## Young's modulus across crystals of space group C2/c and choice of a crystal with the wanted value

The aim is to identify, among 12 crystals of space group C2/c, one with a Young's modulus of 90.8 GPa (within 9.0 GPa), calculating candidates one after another with PET-OMAD-S in UPET 0.3.1. From earlier calculations, the volume per atom is already known for every candidate. These values are collected below.

```
candidate  volume per atom (Å³)
LaNbO4                   13.962
YNbO4                    12.085
ScBiS2                   23.827
ScAlInN3                 10.751
NbAlO4                    9.426
Sr2Ca                    47.805
AlInSe2                  25.060
AlInS2                   23.182
Si5Sn3                   24.915
K2Bi4S7                  28.310
HfSnS4                   23.688
LaTaO4                   13.914
```

Earlier results for crystals of space group C2/c show that those with a larger volume per atom mostly have a lower Young's modulus. This trend guided the choice of candidates.

For Si5Sn3, the first candidate, the result is 81.5 GPa.

Since the value is below the target, the next choice is HfSnS4, whose volume per atom is smaller at 23.688 Å³. The result is 48.9 GPa.

Contrary to the rule of thumb, the value for HfSnS4 lies further from the target, which indicates that the volume per atom alone does not decide the outcome. Since the value falls short, a candidate with a smaller volume per atom comes next. That is AlInS2 (23.182 Å³), which gives 29.8 GPa.

Against the expectation from the volume per atom, AlInS2 moves the result away from the target, showing that other factors matter as well. Since the value falls short, a candidate with a smaller volume per atom comes next. That is LaNbO4 (13.962 Å³), which gives 95.3 GPa.

Hence this crystal is the one being looked for, and no further candidates need to be examined.